Here we want to know what pressure brings the mean nearest-neighbour distance of Ag (fcc) to 2.800 Å, within a tolerance of 0.003 Å. Each step is a calculation with PBEsol using Quantum ESPRESSO. For this question, the allowed settings are 0, 3, 6, 9 and 12 GPa. A run at any other setting is not possible.

The first calculation, at 0 GPa, gives 2.868 Å.

So far the value is too high. Since pressure usually brings the atoms closer together, the next setting should lie on the side this points to, so we try 6 GPa. It gives 2.826 Å.

Using a straight line through the two latest results, the estimate is about 9.7 GPa. The closest setting we can use is 9 GPa, and it yields 2.809 Å.

Since the last step helped but did not go far enough, we continue to 12 GPa, which yields 2.793 Å.

At the end we have to accept that no setting fits. The target, 2.800 Å, falls between the results for the neighbouring settings 9 GPa and 12 GPa, and neither is within the tolerance. Closest is 12 GPa, at 2.793 Å. If we join the two results with a straight line, it crosses the target at about 10.7 GPa.